# Locating a wanted longitudinal speed of sound among crystals that contain selenium

The question addressed here is which of 13 crystals that contain selenium has a longitudinal speed of sound of 3.57 km/s, within 0.07 km/s. The longitudinal speed of sound is calculated with Stillinger-Weber in LAMMPS for one candidate at a time.

Earlier calculations have already provided the mean nearest-neighbour distance for every candidate, and these values are collected below.

```
candidate      structure  mean nearest-neighbour distance (Å)
Zn5SeS4               Cm                                 2.36
Zn3CdTe2Se2         Fmm2                                 2.54
Zn2Cd2TeSe3          R3m                                 2.54
Zn2CdTe2Se            Cm                                 2.56
Hg4Te2SeS          P-42m                                 2.63
Zn4Cd2TeSe2S3         Cm                                 2.44
Hg5Te4Se             R3m                                 2.74
Zn2Cd4Se3S3         P3m1                                 2.48
Zn5CdTe3Se3           Cm                                 2.52
ZnCdHgSe3         C222_1                                 2.55
Zn3Cd2Se4S           R3m                                 2.46
Cd6TeSe3S2          P3m1                                 2.59
Cd2Hg3Te2Se3         R3m                                 2.67
```

The choice of candidates is guided by earlier results for crystals that contain selenium, in which the longitudinal speed of sound is mostly lower where the mean nearest-neighbour distance is larger.

Starting with Zn3CdTe2Se2, the calculation gives a longitudinal speed of sound of 4.28 km/s.

Since this is too high, a crystal with a larger mean nearest-neighbour distance is taken next: Hg4Te2SeS, with a mean nearest-neighbour distance of 2.63 Å, which gives 2.96 km/s.

The last two results, joined by a straight line, point to a mean nearest-neighbour distance of about 2.59 Å. The search therefore continues with Cd6TeSe3S2, whose mean nearest-neighbour distance of 2.59 Å is the closest among those left, and obtains 4.12 km/s.

After three runs, the search ends without a match. Taken together with the rule that guided the selection, the results so far place the wanted crystal at a mean nearest-neighbour distance between 2.59 Å and 2.63 Å, yet none of the candidates still untried falls within that interval. The closest result obtained was that of Cd6TeSe3S2, at 4.12 km/s.